Using PBE in CP2K 2026.2, we search for the pressure that gives Nb2AsP (Pc) a volume per atom of 16.38 Å³, within 0.05 Å³. The settings available for the runs were 0, 3, 6 and 12 GPa, and no others.

The search begins at 0 GPa, with a result of 16.92 Å³. The value so far is too high. Since pressure lowers the volume per atom, the next setting should lie on the side that corrects this, so we try 6 GPa, which gives 16.37 Å³. That is close enough to the target of 16.38 Å³, and the search stops after two runs.